We calculate the band gap of 10 crystals that contain aluminium one by one with rSCAN in GPAW until one lands within 0.1 eV of 5.2 eV. The structures are relaxed with PBE first and then used as they are.

Each candidate's mean atomic mass is already known and appears below.

| candidate | structure | mean atomic mass (u) |
|---|---|---|
| AlAgTe2 | P-3m1 | 98 |
| AlInBiP | P3m1 | 95 |
| AlN | rock salt | 20 |
| NbAl | WC type | 60 |
| TiTaAlRu | P4mm | 89 |
| Al3As2P | P3m1 | 44 |
| Al3Ga2SbAs2P2 | Cm | 55 |
| AlInAs2 | P-4m2 | 73 |
| Al4As3P | Amm2 | 45 |
| Al3Ga2BN6 | P3m1 | 26 |

Within crystals that contain aluminium, a higher mean atomic mass mostly means a smaller band gap, as earlier results show. This trend steers the selection.

1. The first candidate is TiTaAlRu, with a band gap of 0.0 eV.
2. Too low. The next choice is AlN, with a lower mean atomic mass of 20 u, and it returns 5.2 eV.

That result matches the target within the tolerance, and this crystal is the one the search looks for.